## Finding the biaxial strain in the (001) plane that gives MnCrB8 (C2/m) a chosen volume per atom

Our target is a volume per atom of 7.316 Å³ for MnCrB8 (C2/m), with a tolerance of 0.008 Å³. The setting we vary is the biaxial strain in the (001) plane, and each run uses PBEsol in GPAW 26.7.0. The workflow can run calculations only at 0, +0.5, +1 and +1.5 %.

We start at 0 % and obtain 7.258 Å³.

The next run uses +1 %. It was chosen because the value so far is too low and because stretching a crystal usually gives it more volume. The result is 7.365 Å³.

Fitting a straight line to the last two runs places the target at about +0.54 %. We take +0.5 %, the nearest available setting, which yields 7.311 Å³.

That is close enough to 7.316 Å³ to fall within the tolerance, and the search stops after three runs.